## Dependence of the volume per atom of Zn2CdHgSe4 (P3m1) on biaxial strain in the (11-20) plane

This section determines the biaxial strain in the (11-20) plane for which the volume per atom of Zn2CdHgSe4 (P3m1) is 27.353 Å³ within 0.040 Å³. All runs use MACE-MPA-0 in MACE. Runs are available at -1, 0, +1 and +2 % and at no intermediate or further settings.

The first calculation is done at 0 % and gives 27.045 Å³. It is known that stretching a crystal usually gives it more volume. With the current value too low, this points to +2 % as the next setting. The run gave 27.643 Å³.

Drawing a straight line through the last two points puts the target near +1.0 %. The run at +1 %, the nearest available setting, gives 27.333 Å³. Since this is close enough to 27.353 Å³, the search is complete.